Finding a crystal with a target lattice thermal conductivity at 300 K among crystals that contain magnesium

The aim is to find, among 8 crystals that contain magnesium, a crystal whose lattice thermal conductivity at 300 K is 53.46 W/(m K) to within 0.70 W/(m K). The lattice thermal conductivity at 300 K was computed with PET-MAD-S 1.6 in UPET 0.3.1, one candidate at a time.

From earlier calculations, the Debye temperature of each candidate is known. We list these values here.

```
candidate,elastic Debye temperature (K)
Cs2Mg2SbP (P4mm),207.75
MgZn3Te2Se2 (P3m1),234.31
MgZnSe2 (P-4m2),266.45
MgO (rock salt),961.21
Rb2Mg2SbP (P4mm),243.33
NaMgAs (P4/nmm),334.32
MgHgSe2 (P-4m2),182.50
Mg3SeS2 (I-4m2),325.00
```

Earlier results for crystals that contain magnesium show that those with a higher Debye temperature mostly have a higher lattice thermal conductivity at 300 K. We use this to guide the choice of candidates.

A first calculation for MgZnSe2 gives 17.15 W/(m K). This is too low, so the next candidate should have a higher Debye temperature. We chose NaMgAs, with a Debye temperature of 334.32 K, which gives 2.28 W/(m K). The result for NaMgAs moved away from the target, against the rule of thumb, so the Debye temperature is not all that matters here. The search continues nonetheless. Since the result is too low, we moved to a higher Debye temperature and calculated MgO (961.21 K), obtaining 53.36 W/(m K). That matches the target of 53.46 W/(m K), so this is the crystal sought, found after three runs.